The lattice parameter a of Hf3TiB4 (Cmmm) is to be brought to 6.647 Å, within 0.007 Å, by choosing the pressure. r2SCAN calculations in VASP are used. The possible settings are 0, 3, 6, 9 and 12 GPa. Values between them were not calculated.

At 12 GPa, the first result is 6.581 Å. The result so far was too low. Since pressure usually shortens the lattice parameters, the next run used 9 GPa. It gave 6.612 Å. A straight line through the last two runs reaches the target at about 5.6 GPa. The nearest available setting is 6 GPa. It gives 6.645 Å. This is within the tolerance, and the search ended.